The aim was to find the pressure at which the volume per atom of KF (rock salt) reached 15.720 Å³ within 0.200 Å³. This was determined from optB88-vdW calculations in CP2K. The grid of settings comprised 0, 4, 8 and 12 GPa only.

The search began at 12 GPa, where the value was 15.391 Å³. The result was too low. It is known that pressure lowers the volume per atom. The search therefore moved to 4 GPa, and this run gave 17.268 Å³.

The target was bracketed by 4 GPa and 12 GPa, and a run at 8 GPa in between gave 16.191 Å³. Although the target of 15.720 Å³ fell between the results of the adjacent settings 8 GPa and 12 GPa, neither was within the tolerance. The nearest result was 15.391 Å³, obtained with 12 GPa. Interpolating linearly gave an estimate of about 10.4 GPa for the target.

In the order of execution, the runs described in this section were as follows.

| pressure (GPa) | volume per atom (Å³) |
|---|---|
| 12 | 15.391 |
| 4 | 17.268 |
| 8 | 16.191 |